Among 11 crystals that contain sodium, a crystal with an effective electron mass of 0.210 mₑ, within 0.020 mₑ, was sought. Candidates were calculated one after another using PBEsol in the unnamed plane-wave code.

For each candidate, band gap was available from earlier calculations and is shown here.

| candidate | band gap (eV) |
|---|---|
| Na2Mg2SbP (Cm) | 0.3 |
| Ba3Na3BiP2 (P-6) | 0.5 |
| KNaAlGaTe4 (I222) | 0.8 |
| Na4SnO4 (P-1) | 2.2 |
| NaAgCl2 (Pmmn) | 2.1 |
| Na4Mg4Sb3P (Cm) | 0.4 |
| Na2ClF (P4/mmm) | 5.2 |
| NaZr2BiO6 (R3) | 3.2 |
| NaH3SeO5 (Cc) | 3.8 |
| Na3VO4 (I-42m) | 3.9 |
| KNa2AsO4 (I-42m) | 3.6 |

Candidates were picked using a trend seen in earlier results for crystals that contain sodium, where those with a larger band gap mostly showed a larger effective electron mass.

The first candidate was Na4SnO4, with an effective electron mass of 0.378 mₑ. The value was too high. The search moved to a smaller band gap with NaAgCl2 (2.1 eV), which gave 0.339 mₑ. Since the last result exceeded the target, KNaAlGaTe4 was tried next, as its band gap of 0.8 eV was smaller. It gave 0.264 mₑ. Being too high, the value called for a crystal with a smaller band gap. Ba3Na3BiP2, at 0.5 eV, was chosen and gave 0.208 mₑ. This crystal met the tolerance, and the search ended with it. In total, four runs were made.